Finding a crystal with a chosen Young's modulus among crystals that contain titanium

The task is to find, among 10 crystals that contain titanium, one whose Young's modulus is 141.88 GPa to within 8.00 GPa. Each candidate is calculated in turn with MACE-MPA-0 in MACE 0.3.16.

Earlier calculations provide the volume per atom for all candidates, listed here.

```
candidate          volume per atom (Å³)
Ti3PtSi4 (Amm2)                   14.25
TiTaNbN3 (I4mm)                   10.46
Ti2FeMo (P2/m)                    14.76
Zr6TiTe2 (P-62m)                  21.88
TiRuMo2N4 (P3m1)                   9.81
TiMo (Cmmm)                       15.98
BaSrTiSnO6 (Pmmm)                 13.42
MgTi4CdO8 (F-43m)                 11.70
HfTi2Si3O12 (P1)                  16.97
TiTaCo9W (P4mm)                   11.89
```

Earlier results for crystals that contain titanium suggest a trend: a larger volume per atom usually comes with a lower Young's modulus. The choice of candidates follows this trend. We start with Ti2FeMo. Its Young's modulus is 172.00 GPa. To bring the result down, we pick a crystal with a larger volume per atom, namely TiMo at 15.98 Å³. The calculation gives 146.11 GPa. So this crystal fits the target within the tolerance, and we stop here.